**Which of the crystals that contain arsenic has the minimum direct gap we want?**

Here we have 11 crystals that contain arsenic, and we look for one with a minimum direct gap of 1.713 eV, within 0.060 eV. The minimum direct gap is calculated for one candidate at a time with SCAN in VASP. Keep in mind that the structures were first relaxed with LDA, and only then were the values calculated with another method. Here is the mean atomic mass of each candidate, which is already known:

| candidate | structure | mean atomic mass (u) |
|---|---|---|
| Al3BAs4 | R3m | 48.9 |
| AlGaSbAs | P3m1 | 73.3 |
| In6As5P | P3m1 | 91.2 |
| Ga6As5P | P3m1 | 68.7 |
| In3As2P | C2 | 87.5 |
| AlGa2In2As5 | Cm | 77.1 |
| CaBe2As2 | P-3m1 | 41.6 |
| Al6As5P | P3m1 | 47.3 |
| GaBSbAs | R3m | 69.3 |
| In5As4P | I-4 | 90.5 |
| AlIn3As4 | Cm | 83.9 |

Earlier results tell us something useful about crystals that contain arsenic: when the mean atomic mass is higher, the minimum direct gap is mostly smaller. This guides which candidate we pick.

First we calculate In5As4P and get a minimum direct gap of 0.296 eV. Too low. So we look for a lower mean atomic mass and choose Al3BAs4, at 48.9 u. Its result is 0.690 eV. That is too low, so next we try a crystal with a lower mean atomic mass: CaBe2As2, whose mean atomic mass is 41.6 u. It gives 1.710 eV. This crystal matches the target of 1.713 eV, so we are done after three runs.